I wanted to know at which volume per atom the pressure of Cr (Pm-3m) reaches 9 GPa, within 1 GPa. I answered this with calculations using RPBE in the unnamed code. Only the settings 12.056, 12.58, 13.104 and 13.628 Å³ are open to calculation here.

My first run was at 12.056 Å³, and the result is 18 GPa. The current value is too high. From physics, a smaller volume means a higher pressure. The next setting is therefore 13.104 Å³, and there the value is 0 GPa. Drawing a straight line through the last two points puts the target at about 12.58 Å³. At 12.58 Å³, the closest available setting, the result is 9 GPa. I stopped here: 12.58 Å³ gives 9 GPa, which meets the target.

For reference, I give every run in the table below, in the order of calculation.

```
volume per atom (Å³)  pressure (GPa)
12.056                            18
13.104                             0
12.58                              9
```